This section looks at the minimum direct gap of Ta2O5 (C2/c). We look for the strain along [100] under uniaxial stress where it equals 3.687 eV, within 0.008 eV. All runs use r2SCAN in VASP. Only the following settings are possible for the runs: 0, +0.75, +1.5 and +2.25 %.

We begin with a run at +0.75 %. It gives 3.742 eV. The value is too high. With only one run, we do not know which direction helps. We try +1.5 % next and get 3.685 eV. That is close enough to the target of 3.687 eV. The search stops here.